Among 11 crystals that contain cobalt, a crystal with a transverse speed of sound of 1.9 km/s within 0.1 km/s is sought. The transverse speed of sound is calculated for one candidate at a time, with PET-OMat-S in UPET.

Listed below is the volume per atom of every candidate, as known from earlier calculations.

```
candidate     structure  volume per atom (Å³)
MnCoNiPt           Pmmm                12.519
CoCuAg2             R3m                14.728
CoNi2Cu           I-4m2                11.023
VGaCo2            Pm-3m                12.117
MnAl5Co2AuPt         Pm                13.445
CoPd2Si6           Immm                14.941
Fe2CoNi            Cmcm                11.440
Al4CoRh2Ru         P4mm                13.074
In8CoCuPd2         P422                20.395
TbCoAgB2          I-4m2                12.876
FeCo2Ni            R-3m                11.026
```

A trend is known from earlier results for crystals that contain cobalt: a larger volume per atom mostly goes with a lower transverse speed of sound. It is applied here to guide the choice. The transverse speed of sound of In8CoCuPd2, taken first, comes out as 1.4 km/s. With the result too low, CoPd2Si6 is calculated next, as its volume per atom of 14.941 Å³ is smaller. The value obtained is 1.8 km/s. This is the crystal that was looked for. The search is concluded after two runs.